We seek the strain along [11-20] under uniaxial stress for which the mean nearest-neighbour distance of SiC (P3m1) equals 1.850 Å within 0.001 Å. The calculations are done with HISS using the unnamed plane-wave code. Calculations could be carried out at -3, -1.5, 0, +1.5 and +3 % and at no other settings.

The first run, at 0 %, gives 1.873 Å. The result so far is too high. It is known that stretching a crystal usually moves its atoms apart. The next run therefore uses −1.5 %. It gives 1.861 Å. Fitting a straight line to the last two runs points to about −2.9 %. We take −3 % as the nearest option. The result is 1.849 Å. The result is within the tolerance. No further runs are needed.